Tuning the band gap of TiBr4 (C2/c) by changing the biaxial strain in the (001) plane

The task: find the biaxial strain in the (001) plane at which TiBr4 (C2/c) has a band gap of 2.016 eV, give or take 0.010 eV. Calculations with r2SCAN+D3(BJ), run in VASP, will answer it. In this tutorial, the only settings we can run are -2.4, -1.2, 0, +1.2 and +2.4 %.

To begin, a run at 0 % yields 1.927 eV. This value is below the target, and one point alone does not show the direction to move. A second run at +1.2 % gives 1.976 eV. From the last two runs, a linear estimate puts the target at roughly +2.2 %. We take +2.4 %, the nearest available setting, and obtain 2.021 eV. That is within the tolerance of the target, so the search is finished.